**Biaxial strain in the (001) plane as a control on the volume per atom of Na2SO4 (Fddd)**

Which biaxial strain in the (001) plane gives Na2SO4 (Fddd) a volume per atom of 13.31 Å³, within 0.05 Å³? We answer this with PBEsol calculations in GPAW. We restrict the search to 0, +1.5, +3 and +4.5 %, since these are the only settings at which a run is possible.

We begin at 0 %, which gives 12.69 Å³. So far the result is too low. We know that stretching a crystal usually gives it more volume. This points us to +3 %, and the run there gives 13.30 Å³. We are now within the tolerance, so no further run is needed. The search takes two runs in total.